Exercise: which of 14 crystals that contain zinc has a band gap of 5.5 eV, within 0.2 eV? The band gap is calculated with DD-RSH-CAM in VASP 6.6.1, one candidate at a time. All crystal structures had first been relaxed with HSE06. The mean atomic mass of each candidate is already known:

| candidate | mean atomic mass (u) |
|---|---|
| Zn2GaAgSe4 (I-42m) | 78.0 |
| Zn2TeSe (P-4m2) | 84.3 |
| ZnSiAs2 (I-42d) | 60.8 |
| Zn2SeS (P-4m2) | 60.4 |
| ZnTe (P6_422) | 96.5 |
| ZnGeO3 (R-3) | 37.2 |
| V2Zn2O7 (C2/m) | 31.3 |
| ZnTe (wurtzite) | 96.5 |
| InGaZnO4 (R3m) | 44.8 |
| Zn4AlGaAg2Se8 (Amm2) | 75.4 |
| ZnSiN2 (Pna2_1) | 30.4 |
| ZnCdSi2As4 (I-4) | 66.7 |
| Zn2AlAgSe4 (I-42m) | 72.7 |
| Zn2SeO (P-4m2) | 56.4 |

Earlier results for crystals that contain zinc show mean atomic mass and band gap mostly moving in opposite directions: a higher mean atomic mass, a smaller band gap. The next candidate is chosen accordingly.

The search begins with Zn2GaAgSe4, giving 2.1 eV. The result is below the target, so we move to a lower mean atomic mass and take ZnSiN2, at 30.4 u. Result: 5.5 eV. This crystal meets the tolerance and ends the search.